There are 9 crystals of space group Pa-3 to choose from, and the goal is a maximum zone-centre phonon frequency without LO shift of 212 cm⁻¹ within 20 cm⁻¹. Candidates are calculated in turn with PBE in VASP. Earlier calculations already provide the volume per atom of all candidates:

```
candidate  volume per atom (Å³)
AuSb2                    25.985
CdS2                     21.889
TiO2                      9.798
LiSb2                    24.258
OsSe2                    18.121
GeO2                      9.027
ZnS2                     17.972
GaSb2                    27.126
SnS2                     21.754
```

Among crystals of space group Pa-3, a larger volume per atom has mostly gone with a lower maximum zone-centre phonon frequency without LO shift in earlier results, so the next candidate is chosen accordingly.

First up is CdS2. Its maximum zone-centre phonon frequency without LO shift comes out at 477 cm⁻¹. That is too high, so the next pick has a larger volume per atom: GaSb2, with 27.126 Å³. It gives 150 cm⁻¹. Drawing a straight line through the last two results gives a volume per atom of roughly 26.133 Å³. The closest remaining match is AuSb2 at 25.985 Å³, with a result of 152 cm⁻¹. The result is below the target, so I moved to a crystal with a smaller volume per atom, namely LiSb2 at 24.258 Å³. It gives 392 cm⁻¹. After four runs, the search ends without a match. Going by the results so far and the rule that guided the search, the crystal we want should have a volume per atom between 24.258 Å³ and 25.985 Å³, but none of the untried candidates falls in that window. The closest result was that of AuSb2, at 152 cm⁻¹.